This section follows a search for the biaxial strain in the (0001) plane that brings the maximum zone-centre phonon frequency without LO shift of ScInN2 (R-3m) to 562 cm⁻¹, with a tolerance of 2 cm⁻¹, based on PET-OMat-S+D3(BJ) runs in UPET 0.3.1. Runs are available at -0.75, 0, +0.75 and +1.5 % and at no other settings, which means the setting in question can only be one of these.

The search begins at +0.75 %, where the result is 558 cm⁻¹. As the result is too low and the direction of change is not yet known, the next run is placed at 0 %, which yields 567 cm⁻¹. The search ended without a setting inside the tolerance. Between the neighbouring settings 0 % and +0.75 %, the results bracket 562 cm⁻¹, yet both miss it by too much. The closest is +0.75 % with 558 cm⁻¹, while linear interpolation places the target near +0.42 %.